Goal: a substitution energy of -1.1 eV, within 0.1 eV, among 8 niobium-doped crystals that contain selenium. One candidate per run, calculated with rVV10 in the unnamed plane-wave code.

The table lists the distance to the site's neighbours for each candidate, taken from earlier calculations.

\begin{tabular}{lrrr}
\hline
candidate & crystal structure & defect & mean distance to neighbours (Å) \\
\hline
TiSe2 & R-3m & Nb-doped, cell of 36 atoms & 2.6206 \\
Hf5Te3Se7 & P3m1 & Nb-doped, cell of 45 atoms & 2.7704 \\
TaSe2 & P-6m2 & Nb-doped, cell of 36 atoms & 2.6415 \\
Zr2TiSe4S2 & P3m1 & Nb-doped, cell of 36 atoms & 2.6485 \\
InSe & P6\_3/mmc & Nb-doped, cell of 32 atoms & 2.6241 \\
Hf3TaTeSe7 & P3m1 & Nb-doped, cell of 48 atoms & 2.6910 \\
TaMoTeSe3 & P3m1 & Nb-doped, cell of 24 atoms & 2.7081 \\
W4Te7Se & P3m1 & Nb-doped, cell of 36 atoms & 2.8038 \\
\hline
\end{tabular}

Earlier results for niobium-doped crystals that contain selenium indicate that those with a larger distance to the site's neighbours mostly have a lower substitution energy, and the search uses this.

1. Starting with Nb-doped Hf3TaTeSe7, the result is -0.2 eV.
2. To lower the result, Nb-doped TaMoTeSe3 is tried, with a larger distance to the site's neighbours of 2.7081 Å. It gives -0.5 eV.
3. The result lies above the target, so the search moves to a larger distance to the site's neighbours. Nb-doped Hf5Te3Se7, at 2.7704 Å, gives 1.6 eV.
4. The step to Nb-doped Hf5Te3Se7 led away from the target, which shows that distance to the site's neighbours is only a rough guide. The search proceeds. Next, with a larger distance to the site's neighbours: Nb-doped W4Te7Se (2.8038 Å), giving -1.1 eV.

The crystal therefore meets the target -1.1 eV, which completes the search.